# The volume per atom of crystals that contain lead and the search for a target value

Which of 9 crystals that contain lead has a volume per atom of 14.44 Å³, within 0.70 Å³? We calculated the volume per atom with HSE06 in the unnamed code, one candidate at a time.

The mean atomic mass of each candidate is known and given in the table.

```json
[
  {"candidate": "BaTi2PbO6 (Pmm2)", "mean atomic mass (u)": 54},
  {"candidate": "ZrSnPb2O6 (Pmm2)", "mean atomic mass (u)": 72},
  {"candidate": "BaPbNCl (Pmm2)", "mean atomic mass (u)": 98},
  {"candidate": "SnPb4TeSe4 (R3m)", "mean atomic mass (u)": 139},
  {"candidate": "Si5Ge6Pb (P3m1)", "mean atomic mass (u)": 65},
  {"candidate": "TiPbSe3 (P4mm)", "mean atomic mass (u)": 98},
  {"candidate": "SrPbO3 (I4/mcm)", "mean atomic mass (u)": 69},
  {"candidate": "Pb6Te3SeS2 (Pmmm)", "mean atomic mass (u)": 147},
  {"candidate": "SiPbO3 (cubic perovskite)", "mean atomic mass (u)": 57}
]
```

For crystals that contain lead, earlier results show that the volume per atom is mostly larger where the mean atomic mass is higher. The search made use of this.

SnPb4TeSe4 was calculated first. It gives 29.91 Å³. The result exceeds the target. ZrSnPb2O6, with its lower mean atomic mass of 72 u, gives 14.14 Å³. The result lies within the tolerance. This crystal is the one sought for a target of 14.44 Å³, found after two runs.